For 13 crystals that contain palladium I look for a mean nearest-neighbour distance of 2.7933 Å, allowing 0.0200 Å. The mean nearest-neighbour distance is calculated in GPAW with PBEsol, one candidate after another.

For every candidate I already have the mean atomic mass, as the following table shows.

| candidate | structure | mean atomic mass (u) |
|---|---|---|
| Fe9CoPd2 | P4/mmm | 65 |
| Co2Pd2SiGe | P3m1 | 72 |
| CuPd2Sn | P2_1/m | 99 |
| AlFeNi3Pd3 | P-4m2 | 72 |
| YPd2Si2 | I4/mmm | 72 |
| AuPd2 | Cmcm | 137 |
| Ti2CoNiPd2Si2 | Pm | 60 |
| Ca2AgPd2 | Immm | 80 |
| CoPdRuSi6 | Imm2 | 48 |
| Co3Pd3Si2Ge | P-6 | 69 |
| FeCoNiPd | P2/m | 70 |
| TlAuPd2 | P4_2/mmc | 154 |
| MnFePd6 | P4/mmm | 94 |

Among crystals that contain palladium, a higher mean atomic mass has mostly gone with a larger mean nearest-neighbour distance in earlier results. I let this guide which candidate to try.

Beginning with FeCoNiPd, I get 2.5349 Å.

The value falls short of the target. Next comes AuPd2, with a higher mean atomic mass of 137 u, and it gives 2.7823 Å.

This crystal fits 2.7933 Å, and it ends the search after two runs.